Dependence of the mean nearest-neighbour distance of Al3In2As5 (C2) on biaxial strain in the (001) plane

Aim: to find the biaxial strain in the (001) plane at which the mean nearest-neighbour distance of Al3In2As5 (C2) reaches 2.524 Å, within 0.002 Å. Method: PBE calculations in the unnamed plane-wave code. No setting other than -2, -1, 0, +1 and +2 % can be used in the runs.

At 0 % the first result is 2.518 Å. At this stage the result is too low, and stretching a crystal usually moves its atoms apart. Setting +2 % is therefore run next. It gives 2.532 Å. On a linear estimate the target lies at about +0.9 %. Of the settings available, +1 % is nearest. It gives 2.525 Å. The value is within the tolerance, which ends the search after three runs.